The aim is the biaxial strain in the (010) plane at which the density of Ge3C (C2/m) comes to 5.73 g/cm³, within 0.02 g/cm³. The runs use r2SCAN in the unnamed plane-wave code. Only the settings -2, -1, 0, +1 and +2 % can be computed.

Starting at -2 %, the value is 5.85 g/cm³. The current value is too high, and stretching a crystal usually lowers its density. This points to 0 % as the next setting. It gives 5.68 g/cm³. The linear estimate from the last two runs is about -0.6 %. The closest setting available is -1 %, which gives 5.77 g/cm³. Between -1 % and 0 % the result crosses 5.73 g/cm³, yet neither setting falls within tolerance. The nearer of the two is -1 %, giving 5.77 g/cm³. Interpolating linearly between them gives about -0.6 % for the target.

The runs, in the order performed, are as follows.

```
strain (%)  density (g/cm³)
-2                     5.85
0                      5.68
-1                     5.77
```